Searching crystals of four elements for a target effective electron mass

Our goal is an effective electron mass of 0.53 mₑ, within 0.01 mₑ, among 12 crystals of four elements. We run optB88-vdW in VASP on one candidate at a time. The geometries come from an earlier relaxation with PBEsol. We start from the minimum direct gap of each candidate, which earlier calculations provide. The table shows the values.

| candidate | minimum direct gap (eV) |
|---|---|
| LiInPI (R3m) | 1.04 |
| ZrSnPb2O6 (I4/m) | 2.52 |
| NaInPI (R3m) | 1.17 |
| HfZn2SnO6 (R3) | 2.78 |
| YCuSO (R3m) | 1.11 |
| MgCu2SnS4 (I-4) | 0.38 |
| RbNaSeO4 (P-3m1) | 3.64 |
| CsNaSeO4 (P-3m1) | 3.51 |
| KNaSeO4 (P-3m1) | 3.65 |
| LuAl2GaO6 (C2/m) | 3.82 |
| LaNbPb2O6 (Fm-3m) | 1.61 |
| ZrHfSiO6 (P2) | 4.71 |

Within crystals of four elements, earlier results link the two properties. Crystals with a larger minimum direct gap mostly have a larger effective electron mass, and we pick the next candidate with this in mind. First we calculate KNaSeO4 and get 0.55 mₑ. We are above the target. The next crystal, CsNaSeO4, has a smaller minimum direct gap (3.51 eV) and gives 0.51 mₑ. We are below the target. The next crystal, RbNaSeO4, has a larger minimum direct gap (3.64 eV) and gives 0.53 mₑ. With this result, the crystal we were after has been found.